Which share of Se replaced by S gives Y4P2Se3 (P-43m) a density of 3.619 g/cm³, within 0.030 g/cm³? We address this with PET-MAD-S 1.6 calculations in UPET 0.3.1. Calculations are available only at 0, 33.3, 66.7 and 100 %.

Our first run uses 0 % and returns 3.772 g/cm³.

The first run used a setting at one end of the range and gave a value that is too high. Only settings on one side remain. The next run therefore uses 66.7 %, which gives 3.413 g/cm³.

A linear estimate from the last two runs points to about 28 %. We run the closest available setting, 33.3 %. This yields 3.601 g/cm³.

The target, 3.619 g/cm³, is thus met within the tolerance. In total the search took three runs.

All runs are listed below in the order in which they were made.

```
share replaced (%)  density (g/cm³)
0                             3.772
66.7                          3.413
33.3                          3.601
```